Goal: find the strain along [1-100] under uniaxial stress that gives Sr2H3I (P-3m1) a volume per atom of 19.92 Å³, to within 0.02 Å³. Each run is a PBE calculation in VASP 6.6.1. The available settings are -2, -1, 0, +1 and +2 %. No other settings can be run.

A first calculation at −1 % returns 20.01 Å³. So far the result is too high. We know that stretching a crystal usually gives it more volume. This points to −2 %, which gives 19.92 Å³. This is within the tolerance, so the search ends.